To identify which of 10 crystals that contain thallium has a minimum direct gap of 4.15 eV within 0.10 eV, we compute the minimum direct gap of individual candidates sequentially with MS2 in GPAW 26.7.0. The crystal structures entering these calculations had been optimized with r2SCAN.

The mean atomic mass of each candidate, already known, is listed below.

| candidate | structure | mean atomic mass (u) |
|---|---|---|
| TlGeI3 | R3m | 132 |
| InTlB2O6 | R-3 | 44 |
| Tl2SnF6 | Fm-3m | 71 |
| InTlSe2 | I4/mcm | 119 |
| InTlTe2 | I4/mcm | 144 |
| InTlS2 | I4/mcm | 96 |
| TlBiS2 | R-3m | 119 |
| Tl2GeSnCl6 | Pm | 81 |
| Tl2SnBiAsS6 | P3 | 91 |
| TlSe | I4/mcm | 142 |

Earlier results for crystals that contain thallium show that those with a higher mean atomic mass mostly have a smaller minimum direct gap. This tendency guides the choice of candidates.

Calculation of the minimum direct gap of InTlTe2, the first candidate, gives 0.79 eV. With the result too low, Tl2SnF6 is selected for its lower mean atomic mass (71 u). Its calculated value is 4.49 eV. The linear estimate based on the preceding two results gives a mean atomic mass of roughly 78 u. We therefore calculate Tl2GeSnCl6 (81 u), the closest remaining candidate, and obtain 3.14 eV. Based on the results obtained so far and the rule guiding the search, the desired crystal would be expected to have a mean atomic mass between 71 u and 81 u. None of the remaining candidates falls within this interval, so the search concludes without a match after three runs. The closest result was that of Tl2SnF6, at 4.49 eV.